### Search over pressure for a prescribed density of Ge7TeSe6 (C2/m)

Using GPAW with r2SCAN, we determined which pressure brings the density of Ge7TeSe6 (C2/m) to 6.00 g/cm³, allowing a deviation of 0.02 g/cm³. Runs are available at 0, 1.5, 3 and 4.5 GPa and at no other settings.

We began at 0 GPa, which yields 5.80 g/cm³.

The value obtained so far is too low. Since pressure raises the density, the next run was made at 1.5 GPa, which gives 5.95 g/cm³.

The change is in the correct direction but too small. A run at 4.5 GPa, further along, gives 6.20 g/cm³.

The target therefore lies between the results at 1.5 GPa and 4.5 GPa, so 3 GPa, which lies between them, was tried next. It gives 6.07 g/cm³.

Neither 1.5 GPa nor 3 GPa, which are neighbours among the available settings, gives a result within the tolerance, although the target of 6.00 g/cm³ lies between the two. The closer is 1.5 GPa, at 5.95 g/cm³. A straight-line estimate between the two results places the target at approximately 2.1 GPa.